**Finding the pressure at which Cu2PF (R-3m) reaches a target Fermi velocity**

The question addressed here is which pressure brings the Fermi velocity of Cu2PF (R-3m) to 6.3 ×10⁵ m/s, to within 0.1 ×10⁵ m/s, and it is answered by a series of LDA calculations with CP2K. The crystal structures were taken from an earlier relaxation with PBEsol. The setup permits computations at 0, 2, 4 and 6 GPa, and no further settings are included in the series.

The search opens with a run at 0 GPa, which gives 5.9 ×10⁵ m/s. The extreme setting used in the first run produced a value that was too low, which leaves only one side of the range open. The run with 4 GPa follows and gives 6.3 ×10⁵ m/s. The target of 6.3 ×10⁵ m/s is thus met within the tolerance, which concludes the search.